# Finding the pressure that gives BAsO4 (I-4) a chosen lattice parameter a

This search looks for the pressure that gives BAsO4 (I-4) a lattice parameter a of 4.27 Å, to within 0.02 Å. Each run is a PBE calculation in GPAW. Calculations are available only at 0, 3, 6 and 9 GPa.

A first calculation at 6 GPa yields 4.36 Å. The result so far was too high. Since pressure usually shortens the lattice parameters, the next run used 9 GPa. It gave 4.27 Å. This is close enough to the target. The search took two runs in all.